The mean nearest-neighbour distance of AlIn3O6 (R3) depends on the biaxial strain in the (10-10) plane. We look for the biaxial strain in the (10-10) plane that gives 2.019 Å, within 0.002 Å. For this we run MACE-MPA-0 calculations in MACE 0.3.16. Settings in between cannot be run. The allowed settings are -2.4, -1.2, 0, +1.2 and +2.4 %.

The first run is at 0 %. It gives 2.012 Å.

The last result was too low. The next step follows from the fact that stretching a crystal usually moves its atoms apart. We therefore try +1.2 %. The run gives 2.019 Å.

The value lies within the tolerance. We stop after two runs.